Using PBEsol in Quantum ESPRESSO, we search for the pressure at which the volume per atom of Zr2Nb3C2N3 (R3m) equals 11.127 Å³ within 0.020 Å³. In this exercise, calculations are limited to 0, 3, 6 and 12 GPa.

We start at 6 GPa and get 11.024 Å³. So far the value is too low. Since pressure lowers the volume per atom, the next run uses 3 GPa, which gives 11.131 Å³. That meets the target of 11.127 Å³ within the tolerance, and the search ends. By interpolation, the setting for exactly 11.127 Å³ is about 3.11 GPa.